The task is to find, among 13 crystals of space group P2_1/c, a crystal with a band gap of 7.94 eV, within 0.10 eV. Each candidate is calculated in turn with r2SCAN in GPAW.

Earlier calculations give the formation energy of each candidate, listed below.

```
candidate,formation energy (eV/atom)
RbBSe3,-0.6706
LuYAl2O6,-3.3530
GaIr2Ge,-0.3685
K2GeBr6,-1.3507
Ti2SiGe,-0.7103
ZrS2,-1.7853
LuScAl2O6,-3.3423
Na3ScF6,-3.5111
Ag2Te,-0.0915
NiPtAs4,-0.4192
ZrSe2,-1.4813
ZnSnN2,-0.0264
TiGeO4,-2.5175
```

Earlier results for crystals of space group P2_1/c show that those with a higher formation energy mostly have a smaller band gap. We use this to guide the choice. The first candidate is LuScAl2O6, with a band gap of 3.73 eV. We need to go up, so we try a lower formation energy: Na3ScF6 at −3.5111 eV/atom, which gives 7.92 eV. That matches the target of 7.94 eV, so this is the crystal we were looking for, found after two runs.